We sought the share of Cr replaced by W at which the density of Cr3Pt (Pm-3n) reached 16.53 g/cm³ to within 0.40 g/cm³, using PBEsol calculations in the unnamed plane-wave code. Runs were possible only at 0, 33.3, 50, 83.3 and 100 %.

At 0 %, the first result was 11.85 g/cm³. Because the first run, at an extreme setting, already gave a value that was too low, the search could only move in one direction. 50 % came next and gave 16.28 g/cm³. This was within the tolerance, and the search ended after two runs.